## Ag3PS4 (Pmn2_1): finding the biaxial strain in the (001) plane that gives a wanted effective hole mass

The question is which biaxial strain in the (001) plane gives Ag3PS4 (Pmn2_1) an effective hole mass of 1.258 mₑ, within 0.010 mₑ. It was answered by calculations with r2SCAN in VASP. Bear in mind that we can only look at 0, +1.2, +2.4 and +3.6 %, since those are the settings for which runs can be done here.

The first run, at +2.4 %, gives 1.229 mₑ.

That is too low, and one run alone does not show which way to move, so a second run was made at +3.6 %. It gives 1.253 mₑ.

This is within the tolerance of the target, so the search stops here after two runs.